The task is to find the biaxial strain in the (0001) plane at which Zn3TeSeS (P3m1) has a volume per atom of 23.76 Å³, within 0.05 Å³. Each trial is a PBE+D3(BJ) calculation in GPAW 26.7.0. It should be borne in mind that the computations are limited to -1.5, -0.75, 0, +0.75 and +1.5 %.

The first run, at +0.75 %, gives 23.49 Å³.

As the current value is too low and stretching a crystal usually gives it more volume, the search moves to +1.5 %. This gives 23.73 Å³.

We are within the tolerance, so the search is complete.